## Screening crystals of two elements by effective electron mass

The aim is to find, among 9 crystals of two elements, one with an effective electron mass of 0.511 mₑ to within 0.008 mₑ. Each candidate was calculated in turn with PBEsol in FLEUR MaX-R8.1. Previous calculations provide the minimum direct gap for every candidate, listed below.

<table>
<tr><th>candidate</th><th>structure</th><th>minimum direct gap (eV)</th></tr>
<tr><td>B6Bi</td><td>R-3m</td><td>1.1</td></tr>
<tr><td>Rb2S</td><td>antifluorite</td><td>2.4</td></tr>
<tr><td>BaF2</td><td>fluorite</td><td>6.9</td></tr>
<tr><td>Li2Te</td><td>antifluorite</td><td>3.1</td></tr>
<tr><td>SrF2</td><td>fluorite</td><td>7.0</td></tr>
<tr><td>GeC5</td><td>P3m1</td><td>2.5</td></tr>
<tr><td>BAs</td><td>wurtzite</td><td>2.1</td></tr>
<tr><td>CaF2</td><td>fluorite</td><td>7.5</td></tr>
<tr><td>B6P</td><td>R-3m</td><td>2.4</td></tr>
</table>

For crystals of two elements, earlier results show that a larger minimum direct gap mostly goes with a larger effective electron mass. The choice of candidate follows this.

The first candidate is Li2Te, with an effective electron mass of 0.348 mₑ.

Below the target, hence a larger minimum direct gap: BaF2, with 6.9 eV, gives 0.483 mₑ.

The value is too low, so the next candidate, CaF2, has a larger minimum direct gap (7.5 eV). It yields 0.547 mₑ.

Linearly, the target should lie at a minimum direct gap of about 7.2 eV. The nearest remaining crystal is SrF2 (7.0 eV), which gives 0.508 mₑ.

This is the crystal sought, so the search ends here.